Adjusting biaxial strain in the (0001) plane to set the density of LaYAl2O6 (R32)

The question was at which biaxial strain in the (0001) plane the density of LaYAl2O6 (R32) reached 5.813 g/cm³, within 0.009 g/cm³. It was answered with PBE calculations in Quantum ESPRESSO 7.5. Runs were available for -1.5, -1, -0.5 and 0 %, and only for these.

The first run, at 0 %, gave 5.788 g/cm³. -0.5 % was run next and gave 5.832 g/cm³. It lay on the side indicated by physics, since stretching a crystal usually lowers its density and the value so far had been too low. Neither -0.5 % nor 0 % gave a result within the tolerance, although the target of 5.813 g/cm³ lay between their results and no available setting lay between them. The closest result was 5.832 g/cm³, for -0.5 %. A straight line between the two results reached the target at about -0.28 %.